**Locating a target minimum direct gap among crystals that contain sodium**

The search covers 13 crystals that contain sodium, with a minimum direct gap of 8.62 eV, within 0.20 eV, as the aim. One candidate at a time is calculated with HSE06@PBE in GPAW. The geometries come from an earlier relaxation with PBE. For all candidates, the mean atomic mass is known in advance:

```
candidate   structure  mean atomic mass (u)
Na3Li3P2         P3m1                    19
Na2PtO2          Immm                    55
NaBr        rock salt                    51
KNa7B4O10          P1                    18
CsNa2BO3         Pmmn                    34
NaLiB2O4          I-4                    14
NaLiBr2        P4/mmm                    47
NaLiSb2F12       R-3m                    31
NaAu3Se2        P-3m1                   129
NaNO3            R-3c                    17
NaMgBO3          C2/c                    18
NaBiSeS           R3m                    86
Na2LiAg2F5       Imm2                    36
```

The choice is guided by earlier results for crystals that contain sodium, in which the minimum direct gap is mostly smaller where the mean atomic mass is higher.

For KNa7B4O10, the first candidate, the minimum direct gap comes out as 5.39 eV.

Since the result is too low, NaLiB2O4 is taken next, with its lower mean atomic mass of 14 u. It gives 8.58 eV.

This crystal is therefore the one sought, found after two runs.